Share of Au replaced by Ag and the Young's modulus of MgAu (CsCl type)

The question addressed here is at which share of Au replaced by Ag the Young's modulus of MgAu (CsCl type) comes to 26.2 GPa within 0.5 GPa. Calculations with SevenNet-l3i5 in SevenNet 0.13.0 provide the answer. Runs can be carried out at 0, 25, 50, 75 and 100 %, and at no other setting.

At 100 %, the initial run gives 37.1 GPa. The value from the first run, made at the end of the available range, is too high. The search accordingly moves to the settings that remain on one side, beginning with 50 %, which gives 32.2 GPa. The last step did not go far enough, so 25 % follows, with a result of 29.2 GPa. A linear estimate from the last two results places the target near 0 %. The closest setting available, 0 %, yields 26.2 GPa. This satisfies the tolerance, which concludes the search.